AlGaSe5 (I-4): setting the electronic permittivity by means of the pressure

A search was made for the pressure at which the electronic permittivity of AlGaSe5 (I-4) equals 9.57 to within 0.04, using r2SCAN+D3(BJ)-ATM as implemented in the unnamed plane-wave code. Calculations are available only at 0, 0.5, 1, 1.5 and 2 GPa, so the search is confined to these settings.

The search begins at 0 GPa, where the value is 9.00. With the first run placed at one end of the range of settings and its result too low, the remaining candidates all lay on one side, and the following run, at 1 GPa, gave 9.39. A linear estimate based on the two most recent runs places the target near 1.46 GPa, so the next calculation is made at 1.5 GPa, the closest available setting. It yields 9.56. This is close enough to the target of 9.57, and the search ended after three runs.